**Screening crystals that contain niobium by formation energy**

We look for a formation energy of −0.5906 eV/atom, within 0.0500 eV/atom, among 14 crystals that contain niobium. The candidates are calculated one after the other with r2SCAN, run in VASP 6.6.1. The volume per atom of each candidate has been calculated before. These results are collected below.

```
candidate,structure,volume per atom (Å³)
Ta2NbMoC2,P3m1,13.55
Ta5NbC2N4,Cm,11.67
TiNb3Al2Ru6,P-3m1,14.75
ScNbB2,Pmc2_1,12.28
TaNbSb2O10,Pm,13.67
NbCu,NiAs type,16.32
NbIr6Mo,P-6m2,14.66
TaNbRe2,C2/m,16.15
TaNbRuW,F-43m,16.16
Nb5MoB3C3,P3m1,11.56
NbSi7C8,Cm,10.83
TaNb3N4,C2/c,10.65
HfNbMo2C2,P3m1,13.69
Nb6AlSb,Pm-3,17.92
```

We can make use of earlier results for crystals that contain niobium. In those, the volume per atom and the formation energy mostly rise together, so a larger volume per atom points to a higher formation energy.

We begin with Nb6AlSb. Its formation energy comes out as −0.2850 eV/atom. We are above the target, so the next crystal should have a smaller volume per atom. NbCu fits, with 16.32 Å³, and gives 0.5731 eV/atom. This is a setback. NbCu lands further from the target, contrary to the rule of thumb, which shows that the volume per atom is not the only factor. We keep searching. We are above the target, so the next crystal should have a smaller volume per atom. ScNbB2 fits, with 12.28 Å³, and gives −0.6591 eV/atom. We are below the target, so the next crystal should have a larger volume per atom. Ta2NbMoC2 fits, with 13.55 Å³, and gives −0.5596 eV/atom. That is close enough to −0.5906 eV/atom, and the search ends with this crystal.